Using PBEsol in VASP, the mean nearest-neighbour distance is calculated for candidates from a set of 14 crystals that contain bismuth, one after another, until one reaches 2.0332 Å within 0.0400 Å.

Before the search, the mean atomic mass of all candidates is known. The values are given below.

| candidate | structure | mean atomic mass (u) |
|---|---|---|
| TaNbBi2O8 | P2/c | 68 |
| Ga2InBiN2 | P3m1 | 82 |
| YBi3Se4 | Pm-3m | 129 |
| LuAl2BiO6 | P4/mmm | 53 |
| InNi4Bi | P-6m2 | 93 |
| BaSr3Hg2Bi4 | Cm | 164 |
| In3Cu3Bi2N2 | P4mm | 98 |
| CrBiO3 | R3c | 62 |
| CoBiS3 | P4mm | 73 |
| InBi | zinc blende | 162 |
| BiSbSe3 | R3m | 114 |
| Na2BiSbO4 | C2 | 55 |
| Cs2AgBiF6 | Fm-3m | 70 |
| NaHg2Bi | Heusler | 158 |

Earlier results for crystals that contain bismuth indicate that the mean atomic mass and the mean nearest-neighbour distance mostly rise together. Candidates with a higher mean atomic mass are therefore expected to have a larger mean nearest-neighbour distance.

The first calculation is made for BiSbSe3 and yields 2.8487 Å. The value exceeds the target. The next choice is LuAl2BiO6, which has a lower mean atomic mass of 53 u, and the calculation gives 1.9960 Å. Since this result is within the tolerance of the target value, the search among the candidates is complete.